**Share of Ga replaced by Al needed for a chosen volume per atom in Ga4AsP3 (Amm2)**

At which share of Ga replaced by Al does the volume per atom of Ga4AsP3 (Amm2) reach 20.80 Å³, within 0.02 Å³? We answer this with PBEsol calculations in VASP. Calculations exist for 0, 25, 50, 75 and 100 % and for no other settings.

Starting at 50 % yields 20.89 Å³. The value is too high, but the direction is not yet known. A second run at 100 % gives 21.05 Å³. From the last two runs, a straight line hits the target at roughly 22 %. At 25 %, the closest setting, the result is 20.80 Å³. That is close enough to 20.80 Å³. The search stops after three runs.